For 8 crystals of space group P-4m2 that contain nickel, PBE calculations in FLEUR MaX-R8.1 determine the maximum atomic spin moment one crystal at a time until one matches 2.98 μB within 0.03 μB. We take the crystal structures from relaxations carried out with PBEsol.

Each candidate already has a density of states near the Fermi level from earlier calculations. The table collects these values.

```
candidate,DOS within 0.2 eV of the Fermi level (states/eV per atom)
MnCoNi3Pd3,0.977
FeNi3PtIr3,1.138
Co2Ni3Ru3,1.466
AlFeNi3Pd3,0.733
MnCo4Ni3,0.920
Fe2Co3Ni3,0.735
FeCoNi3Pd3,1.193
FeCo3Ni3Pt,0.986
```

Among crystals of space group P-4m2 that contain nickel, a higher density of states near the Fermi level mostly goes with a smaller maximum atomic spin moment, according to earlier results. The search uses this to pick candidates. FeCo3Ni3Pt comes first and gives a maximum atomic spin moment of 2.70 μB. Since the value is too low, we move to a lower density of states near the Fermi level and calculate MnCo4Ni3 (0.920 states/eV per atom), which yields 3.00 μB. This crystal meets the target, and the search ends.